**Finding the pressure that gives Lu (hcp) a chosen density**

We want to know at which pressure the density of Lu (hcp) comes to 10.70 g/cm³, allowing a deviation of 0.02 g/cm³. Calculations with PBEsol in VASP 6.6.1 give the answer. The runs can only be made at the following settings: 0, 0.5, 1 and 1.5 GPa.

At 0 GPa, the first run gives a value of 10.56 g/cm³.

To correct a value that is too low, we use the fact that pressure raises the density. This leads to 1 GPa, and the run gives 10.76 g/cm³.

A linear estimate from the last two runs puts the target near 0.70 GPa. The nearest setting we can use is 0.5 GPa. It gives 10.66 g/cm³.

The target 10.70 g/cm³ lies between the results for 0.5 GPa and 1 GPa, which are neighbouring settings, but neither result is within the tolerance. The closest is 0.5 GPa, with 10.66 g/cm³. A straight line between the two results reaches the target at about 0.70 GPa.